This search covers 10 crystals that contain barium. The aim is an elastic constant C13 of 66.37 GPa, within 2.00 GPa, calculated with PET-OMat-S+D3(BJ) in UPET 0.3.1, one crystal after another. Earlier calculations give the volume per atom for each candidate, listed in the table below.

| candidate | structure | volume per atom (Å³) |
|---|---|---|
| Ba4Sb2O | I4/mmm | 36.12 |
| BaNb2P2O11 | R-3m | 15.01 |
| BaMg2AsP | P4mm | 28.36 |
| BaCaZr2O6 | P4/mmm | 14.41 |
| BaCa2AsP | P4mm | 35.33 |
| BaHfFe2O6 | R3 | 12.60 |
| BaBeS2 | P3m1 | 24.88 |
| Ba4Bi2O | I4/mmm | 37.20 |
| BaPb2P2 | P-3m1 | 29.98 |
| BaBeTe2 | P3m1 | 34.78 |

Within crystals that contain barium, earlier results show that a larger volume per atom mostly means a lower elastic constant C13. The search relies on this rule for these crystals only.

The calculation for BaBeTe2, our first pick, gives 20.95 GPa. Since the value is too low, we try BaHfFe2O6, which has a smaller volume per atom (12.60 Å³). Result: 67.26 GPa. This is the crystal we want, and the search ends.